## In search of the right biaxial strain in the (100) plane: the mean nearest-neighbour distance of TaMo3TeS7 (Cm)

At which biaxial strain in the (100) plane does the mean nearest-neighbour distance of TaMo3TeS7 (Cm) reach 2.436 Å, within 0.001 Å? Calculations with r2SCAN+D3(BJ) in VASP are used to answer this question. Calculations are available only at the following settings: -1.5, -1, -0.5 and 0 %.

A first calculation at -1 % yields 2.430 Å. It is well established that stretching a crystal usually moves its atoms apart. As the current result was too low, the setting -0.5 % was the sensible next choice, and it returned 2.433 Å.

The two latest results, joined by a straight line, suggest about 0.00 %. At 0 %, the closest available value, the calculation gives 2.436 Å. This meets the target within the tolerance, and three runs were needed in all.